Here the goal is a density of 5.79 g/cm³ for YAgO3 (P6_3cm), to within 0.03 g/cm³, by adjusting the pressure. I did the calculations with PBE in VASP. The only settings I can do runs at are 0, 4, 8 and 16 GPa.

I started at 8 GPa and got 6.11 g/cm³. The result so far is too high, and pressure raises the density. That points to 4 GPa, and the run there gave 5.96 g/cm³. A straight line through the last two runs reaches the target at about -0.5 GPa. The nearest setting I can use is 0 GPa, which gives 5.79 g/cm³. That falls inside the tolerance, and the search took three runs in total.

If it helps, all the runs mentioned above are collected below, oldest first.

```json
[
  {"pressure (GPa)": 8, "density (g/cm³)": 6.11},
  {"pressure (GPa)": 4, "density (g/cm³)": 5.96},
  {"pressure (GPa)": 0, "density (g/cm³)": 5.79}
]
```